### Screening films with (10-10) faces that contain phosphorus by minimum direct gap

Using r2SCAN in the unnamed plane-wave code, we work through 10 films with (10-10) faces that contain phosphorus, one at a time, in search of a minimum direct gap of 1.37 eV within 0.04 eV.

Previous calculations already determine the mean nearest-neighbour distance for every candidate, which the table summarises.

| candidate | crystal structure | film | mean nearest-neighbour distance (Å) |
|---|---|---|---|
| In6SbAs2P3(10-10) | P31m | 6.5 Å | 2.570 |
| Al3In3SbAs3P2(10-10) | P31m | 6.2 Å | 2.439 |
| GaP(10-10) | wurtzite | 10.0 Å | 2.312 |
| InP(10-10) | wurtzite | 10.8 Å | 2.513 |
| AlP(10-10) | wurtzite | 13.4 Å | 2.331 |
| Al3In3Sb2AsP3(10-10) | P31m | 18.9 Å | 2.499 |
| In6PN5(10-10) | P31m | 5.5 Å | 2.121 |
| BaNaP(10-10) | P-62m | 6.8 Å | 3.003 |
| In6SbAs3P2(10-10) | P31m | 19.3 Å | 2.596 |
| Ga2InP3(10-10) | P6_3mc | 6.8 Å | 2.354 |

Earlier results establish a rule that holds for films with (10-10) faces that contain phosphorus: as the mean nearest-neighbour distance rises, the minimum direct gap mostly falls. This rule steers the search.

1. The first candidate is GaP(10-10), and its minimum direct gap comes out as 1.80 eV.
2. Since the result is too high, the next candidate has a larger mean nearest-neighbour distance. We choose InP(10-10) (2.513 Å) and obtain 1.38 eV.

The result matches the target within the tolerance, which identifies this crystal as the one sought.